Among 8 crystals of three elements, one with an effective electron mass of 1.05 mₑ (tolerance 0.02 mₑ) is wanted. Candidates are calculated singly with rSCAN in VASP. Structure relaxation was done earlier, with PBEsol. Previous calculations provide the band gap of every candidate, as listed below.

| candidate | structure | band gap (eV) |
|---|---|---|
| ZrHf3O8 | Pmm2 | 5.0 |
| Al2Ga3Sb5 | Imm2 | 0.8 |
| Al2Ga3As5 | Imm2 | 1.5 |
| GaIn3O6 | R32 | 2.0 |
| K4H3Br | Pm-3m | 3.6 |
| AlC2N | P222_1 | 0.9 |
| LaAlO3 | cubic perovskite | 4.0 |
| GaBP2 | P3m1 | 0.5 |

Among crystals of three elements, a larger band gap has mostly gone with a larger effective electron mass in earlier results. The search uses this to pick candidates.

1. Starting with Al2Ga3As5, we obtain an effective electron mass of 0.09 mₑ.
2. Below the target, so the search turns to a larger band gap. ZrHf3O8, at 5.0 eV, yields 1.05 mₑ.

With this result, the sought crystal is found and the search is complete.